Tuning the volume per atom of SrO (rock salt) by share of Sr replaced by Ba

We search for the share of Sr replaced by Ba that brings the volume per atom of SrO (rock salt) to 20.3 Å³ within 0.2 Å³, using LDA in Quantum ESPRESSO 7.5. Runs are available at 0, 25, 50, 75 and 100 % and at no other setting.

The first run, at 75 %, gives 19.4 Å³. The value lies below the target. With only one run, the direction is unclear, so a second run at 100 % follows and gives 20.3 Å³. This is within the tolerance, so the search ends.